The question here is which biaxial strain in the (0001) plane brings the volume per atom of Ga4TeSe2S (R3m) to 23.731 Å³ within 0.050 Å³. It is answered with CHGNet 0.3.0+D3(BJ) calculations in the chgnet package. The choice is limited to -2.4, -1.2, 0, +1.2 and +2.4 %, because runs were possible only at these settings.

Starting at 0 % gives a value of 23.901 Å³.

Up to this point the value was too high. It is known that stretching a crystal usually gives it more volume, so the search moved to −1.2 % and obtained 23.636 Å³.

The target of 23.731 Å³ lies between the results for −1.2 % and 0 %, which are neighbours among the available settings. Neither result is within the tolerance, so the search found no matching setting. The nearest is −1.2 % at 23.636 Å³, and linear interpolation puts the target at about −0.8 %.